**Finding a crystal with a chosen mean nearest-neighbour distance among crystals of space group Aem2**

The task is to find, among 13 crystals of space group Aem2, a crystal with a mean nearest-neighbour distance of 2.309 Å give or take 0.020 Å. We work through the candidates one by one, using r2SCAN in VASP.

For every candidate, the mean atomic mass is known in advance and listed below.

```
candidate,mean atomic mass (u)
ZnCu2GeS4,49
CdAg2SiTe4,108
GaCd2AgO4,58
Mo2Si3Ge,58
ZnCu2GeTe4,97
Cu2HgSiTe4,108
ZnCu2GeSe4,73
Mg2AlAgS4,39
GaCuSiSe4,68
Cu2HgSnTe4,120
ZnCu2SiTe4,91
GaHg,135
CdSiAs2,73
```

Earlier results show that, for crystals of space group Aem2, the mean nearest-neighbour distance is mostly larger where the mean atomic mass is higher. This is the rule we use to pick candidates.

We begin with ZnCu2GeSe4, which gives 2.402 Å. We are too high, which points to a crystal with a lower mean atomic mass. With 58 u, GaCd2AgO4 fits, and it gives 1.994 Å. From a straight line through the previous two results, the target should sit at a mean atomic mass near 70 u. The best match left is GaCuSiSe4, whose mean atomic mass is 68 u, and it gives 2.314 Å. With that, this crystal meets the target of 2.309 Å, and no further candidates need checking.